### Which thickness of a hydrogen-capped film with (0001) faces gives the target ionisation energy in C (P6_3/mmc)

At which thickness of a hydrogen-capped film with (0001) faces does the ionisation energy of C (P6_3/mmc) reach 3.461 eV, to within 0.030 eV? Calculations with PW91 in GPAW answer this. Calculations are limited to 4.1, 8.3, 12.4 and 16.5 Å.

A first run is made at 16.5 Å. It gives 3.374 eV. Since the first run sat at the edge of the available settings and its value was too low, the remaining settings all lie on one side. Of these, 12.4 Å is tried next and gives 3.453 eV. That meets the target of 3.461 eV within the tolerance, so no further runs are needed.